Using LDA in Quantum ESPRESSO, I look for the biaxial strain in the (0001) plane at which the band gap of Mo2TeSe2S (P3m1) equals 0.46 eV, within 0.01 eV. Keep in mind that the calculations cover just -1.6, -0.8, 0 and +0.8 %. Values in between were not computed.

The first calculation is at 0 %. It gives 0.39 eV. I am below the target and do not yet know in which direction to go. At -1.6 % I get 0.46 eV. This is within the tolerance of the target, so I stop here after two runs.